Which share of As replaced by P brings the lattice parameter a of AlGa3SbAs3 (Cm) to 7.1030 Å within 0.0100 Å? Runs with PBE in VASP answer this. Calculations exist for 0, 33.3, 66.7, 83.3 and 100 % and for no other settings.

First run: 83.3 %, giving 6.9811 Å.

The value is too low, but the direction is not yet known. A second run at 66.7 % gives 7.0185 Å.

The linear estimate is about 29 %. We use 33.3 %, the nearest setting, and obtain 7.0988 Å.

This lies within the tolerance of the target. The search took three runs.